## Finding the pressure that gives Ga2B2AsN3 (Pmm2) its target volume per atom

At which pressure does the volume per atom of Ga2B2AsN3 (Pmm2) hit 13.88 Å³, within 0.07 Å³? We find out by running rVV10 calculations in VASP. Keep in mind that the calculations can only be done at 0, 1, 2, 3 and 4 GPa.

Starting point: 0 GPa, which gives 14.77 Å³. So far the result is too high. We know that pressure lowers the volume per atom, so that points to 2 GPa as the next setting. It gives 13.90 Å³. The search ends here, since this is within the tolerance. Total: two runs.